At which pressure does ZrO2 (P4_2/nmc) have a density of 6.17 g/cm³, to within 0.01 g/cm³? We address this with PBE calculations in VASP. Runs were possible only at the settings 0, 2.5, 5 and 7.5 GPa.

A first calculation at 0 GPa returns 5.91 g/cm³. The result so far is too low. It is known that pressure raises the density. The next run therefore uses 5 GPa. It gives 6.09 g/cm³. A linear estimate from the last two points puts the target near 7.2 GPa. We run at 7.5 GPa, the closest setting available. The result is 6.16 g/cm³. This value meets the target of 6.17 g/cm³ within the tolerance. The search is complete.